At which pressure does the minimum direct gap of SO2 (Aea2) come to 6.57 eV, within 0.01 eV? We answer this with calculations using PBE0-1/3 in VASP 6.6.1. The structures come from a prior relaxation with HSE06+D3. We restrict the calculations to the settings 0, 1, 2 and 3 GPa, since the setup admits no others.

At 0 GPa, the first calculation yields 6.74 eV. With the first setting at the edge of the range and its value too high, the search has only one direction to go. It proceeds to 2 GPa, which gives 6.56 eV. This is close enough to the target of 6.57 eV, and the protocol ends after two runs. The runs bracket 6.57 eV, and interpolation places it at approximately 1.89 GPa.